### Adjusting the thickness of a hydrogen-capped film with (001) faces to reach a set electron affinity in Si (diamond)

Using HSE06 in VASP, we determined the thickness of a hydrogen-capped film with (001) faces required for the electron affinity of Si (diamond) to equal 3.08 eV within 0.03 eV. The crystal structures used in these calculations had previously been relaxed with PBEsol. Runs are available at 5.4, 8.2, 10.9 and 13.6 Å and at no other settings.

We began at 10.9 Å, which yielded 3.57 eV. As this exceeds the target and the direction of change was not yet known, we performed a further calculation at 8.2 Å, which yielded 3.41 eV. The last step moved in the right direction but not far enough, so the next calculation was made further on, at 5.4 Å. It gave 3.10 eV. The result is within the tolerance, and no further runs were needed. In total the search took three runs.

The following table gathers every run mentioned in this section, arranged in the order in which each was made.

| thickness (Å) | electron affinity (eV) |
|---|---|
| 10.9 | 3.57 |
| 8.2 | 3.41 |
| 5.4 | 3.10 |